## Search over thickness of a film with (100) faces for a given net spin moment per atom of MnAlGe (P4/nmm)

The aim is to find the thickness of a film with (100) faces at which the net spin moment per atom of MnAlGe (P4/nmm) reaches 0.767 μB, to within 0.020 μB. This is answered with PBE calculations in VASP. Runs may be carried out at 3.9, 5.8, 7.8 and 9.7 Å, and at no other settings.

At 5.8 Å, the starting point, the result is 0.877 μB. This is above the target, and a single run does not show which way to move, so a second run is made at 9.7 Å. It gives 0.778 μB. This is within tolerance of the target, so the search ends here.